The aim is the share of Zn replaced by Mg at which ZnO (rock salt) has a maximum zone-centre vibration frequency of 476.1 cm⁻¹, to within 4.0 cm⁻¹. Calculations use PBEsol in VASP. The choice is limited to 0, 25, 50, 75 and 100 %, since calculations are possible at these settings and at no others.

First, 100 %: the run gives 540.5 cm⁻¹. The first run used the setting at one end of the range, and its result was too high. Only settings on one side remain, so the next run used 50 %, which gave 498.6 cm⁻¹. A straight line through the last two runs reaches the target at about 23 %. The nearest available setting, 25 %, gives 474.6 cm⁻¹. Since the result is within the tolerance, the search ends.